At which pressure does the density of states near the Fermi level of Hf5Nb3 (Pm) come to 1.111 states/eV per atom, within 0.006 states/eV per atom? The question was answered with LDA calculations carried out in Quantum ESPRESSO. Runs are available at 0, 5, 10, 15 and 20 GPa and at no other settings, which means the setting in question can only be one of these.

The first run, at 0 GPa, gives 1.149 states/eV per atom. With the first run placed at an extreme setting and its result too high, the remaining choices all lay on one side of it. The search therefore continued with 10 GPa, and the result there was 1.083 states/eV per atom. A linear estimate from the last two results places the target near 5.8 GPa. The closest setting available is 5 GPa, where the value is 1.111 states/eV per atom. This lies within the tolerance, so the search ends here after three runs.

The following table gathers these runs, ordered as they were performed.

```
pressure (GPa)  DOS within 0.2 eV of the Fermi level (states/eV per atom)
0                                                                   1.149
10                                                                  1.083
5                                                                   1.111
```